Screening of crystals of two elements for a target density

The task was to find which of 12 crystals of two elements had a density of 16.19 g/cm³, within 0.50 g/cm³. The density was calculated with PBEsol+SOC in the unnamed plane-wave code for one candidate at a time. The table below gives the mean atomic mass of every candidate, which was known before the search.

```
candidate,structure,mean atomic mass (u)
RuOs,WC type,145.65
GaP,zinc blende,50.35
LiBr,rock salt,43.42
Ir2P,antifluorite,138.47
PtSe2,CdI2 type,117.67
RbBr,rock salt,82.69
CsBr,CsCl type,106.41
ScZn,CsCl type,55.17
BaTe,rock salt,132.47
InAs,zinc blende,94.87
YCu,CsCl type,76.23
Li2Se,antifluorite,30.95
```

Since earlier results for crystals of two elements mostly paired a higher mean atomic mass with a higher density, this was used to decide which candidate to try.

The first candidate was PtSe2, with a calculated density of 9.84 g/cm³. The value was too low. The next candidate therefore had a higher mean atomic mass: RuOs, with 145.65 u, which gave 17.73 g/cm³. A linear estimate from the last two results placed the target at a mean atomic mass of about 140.19 u. The nearest candidate left was Ir2P (138.47 u), which gave 16.27 g/cm³. This was the crystal that was being looked for, so the search ended.